A crystal of required bulk modulus, sought among crystals of space group P-4m2

Which of 12 crystals of space group P-4m2 has a bulk modulus of 119.97 GPa, within 8.00 GPa? The bulk modulus is calculated for one candidate at a time with SevenNet-l3i5 in SevenNet. The table below lists the mean nearest-neighbour distance for each candidate, taken from earlier calculations.

```
candidate,mean nearest-neighbour distance (Å)
CaZn5O6,2.032
Rb3K3Au2O2,2.944
In6SbAs2P3,2.639
GaInP2,2.449
CdPbP2,2.634
MnFeNi3Pt3,2.558
LiInSe2,2.585
Al2SbP,2.495
GeSnC14,1.670
TiAlP2,2.409
LiIn3P2Te2,2.662
GaInSb2,2.748
```

Earlier results for crystals of space group P-4m2 show that those with a larger mean nearest-neighbour distance mostly have a lower bulk modulus. This guides the choice of candidate. For In6SbAs2P3, the first candidate, the bulk modulus comes out at 47.97 GPa. With the result below the target, TiAlP2 follows, having a mean nearest-neighbour distance of 2.409 Å, which is smaller. Its result is 91.48 GPa. The value lies below the target, so CaZn5O6, whose mean nearest-neighbour distance of 2.032 Å is smaller, is calculated next, giving 118.47 GPa. This crystal meets the target within the tolerance and is the one sought, found after three runs.